The aim is to find the biaxial strain in the (010) plane at which Al2InN3 (Cm) has a mean nearest-neighbour distance of 1.939 Å (within 0.002 Å), using MACE-MPA-0 calculations carried out with MACE. Runs are restricted to -2.4, -1.2, 0, +1.2 and +2.4 %.

The first run, at −2.4 %, gives 1.918 Å. So far the result is too low, and stretching a crystal usually moves its atoms apart. The search therefore moves to 0 %, where the value is 1.939 Å. The result meets the target of 1.939 Å within the tolerance, which ends the search.